**Search among crystals that contain arsenic by mean nearest-neighbour distance**

Among 12 crystals that contain arsenic, a crystal with a mean nearest-neighbour distance of 2.48 Å within 0.02 Å is sought. The mean nearest-neighbour distance is calculated for one candidate at a time, with LAK in VASP. For every candidate, the mean atomic mass is available in advance, as listed here.

```
candidate     structure  mean atomic mass (u)
InAs           wurtzite                  94.9
Ga3As2P           I-4m2                  65.0
Ga3B2SbAs3N3       P31m                  51.6
AlAs           wurtzite                  51.0
AlAs          NiAs type                  51.0
CuSiAsS             R3m                  49.7
AlGaIn2Sb3As       Amm2                  95.8
Ru4AsP             P4mm                  85.0
B2SbAs            P-4m2                  54.6
GaAs               R-3m                  72.3
CaCd2As2          P-3m1                  82.9
Al4GaSb4As           Cm                  74.0
```

For crystals that contain arsenic, earlier results indicate that the mean nearest-neighbour distance is mostly larger where the mean atomic mass is higher. Candidates are chosen accordingly.

The first candidate is Ga3As2P, with a calculated mean nearest-neighbour distance of 2.45 Å. With the result too low, GaAs is calculated next, as its mean atomic mass of 72.3 u is higher. The value obtained is 2.49 Å. This crystal is therefore the one sought, and the search ends after two runs.